Calculations with PBEsol in VASP are run on 12 indium-doped crystals, one after the other, until one has a substitution energy of 7.72 eV within 0.20 eV.

The change in volume per atom of each candidate is known from earlier calculations:

```
candidate   crystal structure                                                             defect  change in volume (%)
AlGa2As3                 Imm2                                         In-doped, cell of 30 atoms                  1.47
HfSi2SnO8               I-4m2                                         In-doped, cell of 36 atoms                  3.98
AgAu                     R-3m                                         In-doped, cell of 32 atoms                  0.68
Pb3SeS2                 P-3m1                                         In-doped, cell of 24 atoms                 -1.36
Mg2SiSnN4                 I-4  In-doped, +3% biaxial strain in the (001) plane, cell of 32 atoms                  3.59
Mg2Zn3HgS6               P3m1                                         In-doped, cell of 36 atoms                  2.49
ZnCu2GeS4               I-42m                                         In-doped, cell of 40 atoms                  1.28
Cs2PdCl4               P4/mmm                                         In-doped, cell of 28 atoms                  2.08
Si5Sn                    P3m1                                         In-doped, cell of 24 atoms                 -0.39
MgSe              zinc blende                                         In-doped, cell of 54 atoms                  1.03
Si2GeSnO8                Cmmm                                         In-doped, cell of 48 atoms                  2.60
MgGa3Ni4                 R-3m                                         In-doped, cell of 32 atoms                  1.68
```

For indium-doped crystals, a larger change in volume per atom mostly goes with a higher substitution energy. The choice of candidate follows this.

First candidate: In-doped Pb3SeS2. Result: 0.51 eV.

This is too low. A crystal with a larger change in volume per atom is next: In-doped Si2GeSnO8, with 2.60 %. It gives 2.69 eV.

To bring the value up, a crystal with a larger change in volume per atom is chosen. This is In-doped HfSi2SnO8 (3.98 %), which gives 7.71 eV.

This is the crystal sought. The search ends after three runs.